**Tuning Al4SbAs3 (P-43m) to a chosen density by varying the share of Al replaced by Ga**

We want to find the share of Al replaced by Ga that brings the density of Al4SbAs3 (P-43m) to 4.118 g/cm³, give or take 0.070 g/cm³, using PBE in GPAW. Runs can be done at 0, 25, 50, 75 and 100 %, but not at any setting in between or beyond.

The first run, at 50 %, gives 4.434 g/cm³. Since the result is too high and the direction is not yet known, we make a second run at 100 %. The result is 5.100 g/cm³. A straight line through the last two runs reaches the target at about 26 %. The nearest available setting is 25 %, which gives 4.095 g/cm³. This lies within the tolerance, and we stop here after three runs.